**Finding the pressure for a set volume per atom in MoB (I4_1/amd)**

Runs with r2SCAN in the unnamed code determine the pressure at which MoB (I4_1/amd) has a volume per atom of 10.29 Å³, within 0.01 Å³. Runs are possible at 0, 2, 4 and 6 GPa only.

The initial setting is 4 GPa, and the result is 10.17 Å³. So far the result is too low, and pressure lowers the volume per atom. The next run therefore uses 0 GPa and yields 10.29 Å³. This meets the target of 10.29 Å³ within the tolerance, so no further run follows.